We look for a longitudinal speed of sound of 3.37 km/s, within 0.08 km/s, among 9 crystals of space group Cmmm, calculating one candidate at a time with PET-OMat-S in UPET 0.3.1. Earlier calculations give the volume per atom of each candidate:

```
candidate	volume per atom (Å³)
ZrV3N4	9.66
CaAgPt4	19.59
ZrTiNi8As4	13.15
NbW2MoSi8	13.92
HfGeO4	11.26
MgNiF4	11.44
Ti3NbCo12	11.59
VWSi2Ge2	14.22
HfTi2CrN4	9.92
```

Among crystals of space group Cmmm, a larger volume per atom mostly goes with a lower longitudinal speed of sound, according to earlier results. This helps us choose.

1. Starting with ZrV3N4, we get a longitudinal speed of sound of 8.36 km/s.
2. That is too high, so the next crystal should have a larger volume per atom: VWSi2Ge2, with 14.22 Å³. It gives 6.32 km/s.
3. Too high. We pick a crystal with a larger volume per atom, CaAgPt4 (19.59 Å³), and get 3.36 km/s.

That is close enough to the target of 3.37 km/s, so this crystal is the answer.